Calculations with PBEsol in the unnamed code, one candidate at a time, are used to find which of 12 crystals of space group I4mm has a volume per atom of 17.56 Å³, allowing 0.50 Å³. For every candidate, the mean atomic mass is known in advance and given in the following table.

| candidate | mean atomic mass (u) |
|---|---|
| MgS | 28.2 |
| TiAl3 | 32.2 |
| Co5Ge7 | 66.9 |
| SrZnIn3 | 99.5 |
| Al | 27.0 |
| HCl | 18.2 |
| Sn3Se | 108.8 |
| BaTe | 132.5 |
| GaN | 41.9 |
| CeRhSi3 | 65.5 |
| InP | 72.9 |
| ZrAgAu | 132.0 |

Among crystals of space group I4mm, the mean atomic mass and the volume per atom tend to rise together in earlier results, so a higher mean atomic mass points to a larger volume per atom. This helps decide where to look.

First in line is TiAl3, with a calculated volume per atom of 15.57 Å³.

Since the value is below the target, the search moves to a crystal with a higher mean atomic mass, namely GaN (41.9 u), which gives 9.76 Å³.

Against expectation, GaN takes the value away from the target. The mean atomic mass alone cannot decide the matter, and the search goes on. Being too low, the result points towards a higher mean atomic mass, so InP is tried next. Its mean atomic mass is 72.9 u, and it yields 20.34 Å³.

Joining the last two results with a straight line points to a mean atomic mass of about 64.8 u. Among those still untried, CeRhSi3 (65.5 u) is nearest, and its result is 17.09 Å³.

This is within the tolerance of the target value, so this crystal is the answer.